To find which of 13 crystals that contain oxygen reaches a density of 7.2 g/cm³ within 0.1 g/cm³, the candidates are calculated in turn with r2SCAN in VASP 6.6.1.

The mean atomic mass of each candidate is already known and is listed below.

| candidate | structure | mean atomic mass (u) |
|---|---|---|
| BaCaZrTiO6 | P4mm | 41.25 |
| Y2TaN3O | Immm | 59.54 |
| RbLaV2O6 | Fm-3m | 42.23 |
| HfSn3O8 | P2 | 55.22 |
| Ba2ZrPbO6 | Fm-3m | 66.91 |
| BaZrO3 | cubic perovskite | 55.31 |
| Sr2SnPbO6 | I4/m | 59.71 |
| Sc2AsPO8 | I-4m2 | 26.98 |
| CuAgO | P4_322 | 62.47 |
| BaSrZrO4 | Cmcm | 54.31 |
| SbNO | Cc | 50.59 |
| ScSbO3 | R-3 | 42.94 |
| GaInAu2O4 | C2/m | 80.31 |

Previous results for crystals that contain oxygen point to a common trend, in which candidates with a higher mean atomic mass mostly have a higher density. This trend is used to pick the next candidate. Starting with BaSrZrO4, the calculated density is 5.6 g/cm³. To bring the value up, the next candidate should have a higher mean atomic mass. The choice is Ba2ZrPbO6, at 66.91 u, which gives 7.3 g/cm³. This value matches 7.2 g/cm³ within the tolerance, so this crystal is the one that was looked for.